This search fixes the strain along [0001] under uniaxial stress for which AlGa4InN6 (P3m1) reaches a band gap of 2.97 eV, give or take 0.01 eV. Calculations: PBE0@PBE, GPAW. We take structures that were relaxed beforehand with PBEsol, not with the method of these calculations. We can run the calculations only at -3, -2, -1 and 0 %.

We begin with 0 %, which yields 2.87 eV.

At the extreme setting tried first, the value is too low, so only one direction is open. The next run takes −2 % and returns 3.06 eV.

Drawing a straight line through the last two points puts the target near −1.1 %. At −1 %, the nearest option, we obtain 2.96 eV.

The result falls within the tolerance, and the search ends.